Here we search 15 crystals that contain tungsten for a Fermi velocity of 4.80 ×10⁵ m/s. The tolerance is 0.10 ×10⁵ m/s. We calculate one candidate after the other with PBE in PySCF 2.15.1.

Here is the mean atomic mass of each candidate. These values are already known.

```
candidate  structure  mean atomic mass (u)
WMoSiN          Pmm2                 80.47
WGe2          I4/mmm                109.70
NbW        CsCl type                138.37
WP         rock salt                107.41
TaW        CsCl type                182.39
WP          P6_3/mmc                107.41
WMo3          P4/mmm                117.92
WSiGe           I4mm                 94.85
WMo        CsCl type                139.90
WP           WC type                107.41
WMo             R-3m                139.90
NbW             Cmmm                138.37
TiW        CsCl type                115.85
IrW             Pmma                188.03
TiW           P4/mmm                115.85
```

Among crystals that contain tungsten, a higher mean atomic mass mostly goes with a higher Fermi velocity, according to earlier results. That helps us pick the next candidate. Our first calculation is for WMo (CsCl type). It gives 6.27 ×10⁵ m/s. This is too high, so we go to a crystal with a lower mean atomic mass. That is WP (rock salt), with 107.41 u. Its result is 5.61 ×10⁵ m/s. The result is too high. We move to a lower mean atomic mass and take WSiGe (94.85 u). It gives 4.75 ×10⁵ m/s. The search is over after three runs: this crystal is the one we were looking for.